At which pressure does the minimum direct gap of La2ScInO6 (P2_1/c) reach 4.458 eV, within 0.010 eV? Calculations with r2SCAN in the unnamed code answer this. Sampling is restricted to 0, 3, 6 and 9 GPa, with nothing in between.

First run: 0 GPa, giving 4.326 eV. Starting from an extreme setting gave a value that was too low. That leaves settings on one side only, and 6 GPa comes next, with a result of 4.566 eV. Following a straight line through the last two runs leads to about 3.3 GPa. At 3 GPa, nearest to that, the result is 4.456 eV. This falls within the tolerance, so the search for 4.458 eV ends with three runs.

Below, the runs appear in the sequence in which they were carried out.

| pressure (GPa) | minimum direct gap (eV) |
|---|---|
| 0 | 4.326 |
| 6 | 4.566 |
| 3 | 4.456 |